**Share of Sr replaced by Pb as a handle on the lattice parameter a of SrLiN (P4_2/mmc)**

The goal is a lattice parameter a of 3.8559 Å, within 0.0040 Å, for SrLiN (P4_2/mmc). The setting to adjust is the share of Sr replaced by Pb, and each run uses PBE in the unnamed code. The settings that can be run are 0, 25, 50, 75 and 100 %, and nothing in between.

At 50 %, the first run gives 3.8896 Å.

The value is too high. One run alone does not tell the direction, so we try 100 % next and get 3.8548 Å. That is close enough to 3.8559 Å to lie within the tolerance, so the search stops after two runs.